## Finding the strain along [001] under uniaxial stress that gives Si3Ge3N8 (C2) the wanted uniaxial stress

We want the strain along [001] under uniaxial stress at which Si3Ge3N8 (C2) has a uniaxial stress of -2.341 GPa, to within 0.500 GPa. To find it we run PET-OMat-S+D3(BJ) in UPET 0.3.1 at several settings. Calculations can be done at -2.4, -1.2, +1.2 and +2.4 %, and at no other setting.

Starting point: -2.4 %, which gives -4.839 GPa.

The value so far is too low. Since more stretching needs more tensile stress, the next setting to try is -1.2 %, which gives -2.539 GPa. The result lies within the tolerance, and we stop the search at this point.